An elastic constant C11 of 276 GPa is wanted, within 10 GPa. The candidates are 17 crystals that contain titanium. Each is calculated in turn, with SevenNet-l3i5 in SevenNet. For each candidate, volume per atom has already been calculated. The results are given in the table.

| candidate | structure | volume per atom (Å³) |
|---|---|---|
| HfTi2Pb3O9 | P4mm | 14.2 |
| Ca2TiMnO6 | Fm-3m | 11.3 |
| ZrTiO2 | P-6 | 11.5 |
| Ba2TiVO6 | P4/mmm | 13.0 |
| Ti3AlN4 | Pm-3m | 9.4 |
| TiNbCo8Mo2 | P3m1 | 12.3 |
| Ca6Ti2ZnCoO12 | R32 | 12.4 |
| Ca2TiMoO6 | Fm-3m | 12.4 |
| LaTiBiO6 | P312 | 14.7 |
| CaZrTi2O6 | Fm-3m | 11.7 |
| Ti6InSn | Pm-3 | 18.0 |
| ZrTiMn2O6 | R3 | 12.0 |
| Sc2TiAlO6 | P4/mmm | 10.6 |
| TiSiO4 | R-3m | 20.6 |
| TiN | rock salt | 9.6 |
| HfTi4CrN6 | P3m1 | 9.8 |
| TiSi4C5 | R3m | 11.0 |

Earlier results are available for crystals that contain titanium. They show that those with a larger volume per atom mostly have a lower elastic constant C11, and the candidates are chosen accordingly.

1. First, TiSi4C5 is calculated. The result is 329 GPa.
2. Too high a value is found. Next comes Ca6Ti2ZnCoO12, whose volume per atom is larger, at 12.4 Å³. The result is 170 GPa.
3. From a straight line through the last two results, about 11.5 Å³ is expected for the volume per atom. ZrTiO2 is nearest among those left, with 11.5 Å³. It gives 281 GPa.

With this crystal, the search is complete after three runs.